Among 13 crystals that contain silicon, we look for one with a transverse speed of sound of 2.941 km/s, within 0.090 km/s. Each candidate is calculated in turn, using MACE-MPA-0 in MACE 0.3.16.

As a guide, the following table lists the mean atomic mass of each candidate, which is known beforehand.

```
candidate         structure  mean atomic mass (u)
ZrHfTi2Si8               Cm                 49.18
ZrHfSiGeO8              I-4                 41.54
Mg2SiSnN4              Ama2                 31.43
PdPtSi         half-Heusler                109.86
Si5C                   C2/m                 25.41
WSiC2                 P-4m2                 58.99
TiTaSiC              P4/mmm                 67.23
Na2MgSiO4            C222_1                 20.30
NiIrSi2                  Pm                 76.77
Zr2Pt2Si3Ge            Pmm2                 91.19
YMn6Si2Ge2Sn2        P6/mmm                 65.95
ZrNiSi2              Pmc2_1                 51.52
CoPt5Si2Ge               Pm                129.24
```

In earlier results for crystals that contain silicon, candidates with a higher mean atomic mass have mostly had a lower transverse speed of sound, which points the search in a useful direction.

For the first candidate, CoPt5Si2Ge, the calculation gives 1.720 km/s.

Too low. The next candidate, NiIrSi2, has a lower mean atomic mass (76.77 u) and gives 2.889 km/s.

This result is within the tolerance of the target value, so the search stops, having needed two runs.